This section determines the biaxial strain in the (001) plane for which Ba2HfSe2S2 (I4/mmm) has a minimum direct gap of 0.52 eV, with a tolerance of 0.01 eV. The calculations were done with VASP at the SG4 level. Permitted settings for the runs: -1.2, 0, +1.2 and +2.4 %.

At +2.4 %, the calculated value is 0.56 eV. Run 1 was made at an extreme setting. Its result exceeds the target, which leaves the settings on one side as the only candidates. 0 % follows and yields 0.47 eV. A straight line through the last two points meets the target at about +1.3 %, so the next run is at +1.2 %, the nearest available setting. It gives 0.52 eV. This meets the target of 0.52 eV within the tolerance, and the search stops here.